Finding the strain along [010] under uniaxial stress at which Si3Ge2C (Imm2) reaches a target transverse strain

For Si3Ge2C (Imm2), we look for the strain along [010] under uniaxial stress that gives a transverse strain of -0.410 % within 0.040 %. Each run is a calculation with PBE in GPAW. Each run must use one of the following settings: -2, -1, +1 and +2 %.

The run at -2 % serves as a starting point and gives 0.414 %. It is known that a crystal that is stretched in one direction usually shrinks across it. With the present value too high, the search therefore continues with -1 %, and the result is 0.208 %. From the last two runs, a linear estimate gives about +2.0 %. The next run is made at +2 %, the setting closest to it, with the result -0.429 %. The result falls within the tolerance, and the search stops after three runs.